# Finding the pressure at which FeCo6Pt7 (P4/mmm) reaches a target lattice parameter c

Question: at which pressure does the lattice parameter c of FeCo6Pt7 (P4/mmm) reach 25.69 Å, within 0.02 Å? Calculations with PBE in the unnamed plane-wave code answer it. Runs are possible only at 0, 2.5, 5 and 10 GPa.

Starting at 0 GPa, the calculation returns 26.14 Å.

With the value too high, the search turns to 2.5 GPa, because pressure usually shortens the lattice parameters. The run gives 26.02 Å.

A straight line through the last two results puts the target at roughly 9.4 GPa. At 10 GPa, the nearest setting available, the value is 25.70 Å.

That is within the tolerance. The search ends after three runs.